## Shear modulus of ZnPt (P4/mmm) and the pressure required for a given value

The task is to find the pressure at which ZnPt (P4/mmm) has a shear modulus of 84.97 GPa, to within 0.50 GPa. The answer is sought through PBEsol calculations in VASP. The settings open to calculation are restricted to 0, 2.5, 5 and 7.5 GPa.

The first calculation, at 0 GPa, yields 74.14 GPa. The search began at the end of the range. That first value was too low. So the remaining settings all lie on one side. Next comes 5 GPa, which gives 81.35 GPa. Linear estimation from the last two runs suggests 7.5 GPa. Taking the nearest available setting, 7.5 GPa, one obtains 84.81 GPa. That result lies within the tolerance, and the search is complete.